Screening films with (11-20) faces by ionisation energy

Which of 12 films with (11-20) faces has an ionisation energy of 5.394 eV, within 0.050 eV? We calculate the ionisation energy one candidate at a time with HSE06+D3(BJ) in VASP. All structures have already been relaxed with r2SCAN, and we use them as they are. For each candidate, the band gap is already known from earlier calculations:

\begin{tabular}{lrrr}
\hline
candidate & crystal structure & film & band gap (eV) \\
\hline
Al2GaIn2P5(11-20) & R3m & 8.0 Å & 2.104 \\
Ga2InSbAs2(11-20) & P3m1 & 6.4 Å & 0.894 \\
ZnCdO2(11-20) & P3m1 & 10.1 Å & 2.019 \\
ZnHgTeSe(11-20) & P3m1 & 8.6 Å & 1.879 \\
BaAgAs(11-20) & P6\_3/mmc & 9.1 Å & 0.973 \\
InGaZnO4(11-20) & R3m & 8.3 Å & 2.973 \\
In3P2N(11-20) & P3m1 & 3.9 Å & 2.549 \\
Ga3In2As4P(11-20) & R3m & 6.1 Å & 1.003 \\
ZnSe(11-20) & wurtzite & 8.1 Å & 3.229 \\
CdHgSeS(11-20) & R3m & 8.6 Å & 1.886 \\
ZnHgTeS(11-20) & P3m1 & 4.3 Å & 2.931 \\
Cd2PCl(11-20) & R3m & 10.8 Å & 1.648 \\
\hline
\end{tabular}

Among films with (11-20) faces, a larger band gap mostly goes with a higher ionisation energy, according to earlier results. The search uses this to pick candidates. The search begins with ZnHgTeS(11-20). Its ionisation energy is 6.310 eV. We are above the target and move to a smaller band gap: Al2GaIn2P5(11-20), at 2.104 eV, yields 5.916 eV. A linear estimate from the last two results suggests a band gap of roughly 1.008 eV. The closest remaining candidate is Ga3In2As4P(11-20), with 1.003 eV, whose calculation yielded 5.450 eV. Too high. We therefore turn to BaAgAs(11-20), whose band gap is smaller at 0.973 eV, and obtain 3.635 eV. After four runs, the search stops here. The results point to a band gap between 0.973 eV and 1.003 eV for the wanted crystal, yet no untried candidate lies in that interval. The nearest value comes from Ga3In2As4P(11-20), with 5.450 eV.